# Pressure needed for a given minimum direct gap in Sc2Sb2Te3Se3 (Pm)

Calculations with HSEsol, run in VASP 6.6.1, were used to find the pressure that brings the minimum direct gap of Sc2Sb2Te3Se3 (Pm) to 0.714 eV, allowing a deviation of 0.007 eV. The crystal structures used here had been relaxed beforehand with r2SCAN+D3(BJ). Calculations for this entry are available only at 0, 1, 2 and 4 GPa.

The opening run is made at 0 GPa and comes out at 0.730 eV. Too high at the extreme setting, so the next run moves inward. At 1 GPa the result is 0.693 eV. The search ends without a setting inside the tolerance. The target of 0.714 eV lies between the results for 0 GPa and 1 GPa, which are neighbours among the available settings, but both miss it. The closest is 0 GPa, with 0.730 eV. Interpolating linearly between them places the target at roughly 0.4 GPa.